Finding the isotropic strain at which the pressure of Cu3N (Pm-3m) is 12.9 GPa, within 0.7 GPa, took several PBEsol calculations in the unnamed code, which I describe below. I should add that I can only run the calculations at -3, -2.4, -1.8, -1.2 and -0.6 % and at nothing in between.

The first setting was -2.4 %, with a result of 11.6 GPa. The value so far was too low, and since compressing the lattice raises the pressure, the next setting had to lie on the side that corrects this. I chose -3 %, which gave 15.1 GPa. The search ended without a match. The target of 12.9 GPa lies between the results for the neighbouring settings -3 % and -2.4 %, but neither comes within the tolerance. -2.4 % is the closer one, giving 11.6 GPa. Interpolating linearly between the two, the target would be reached at about -2.62 %.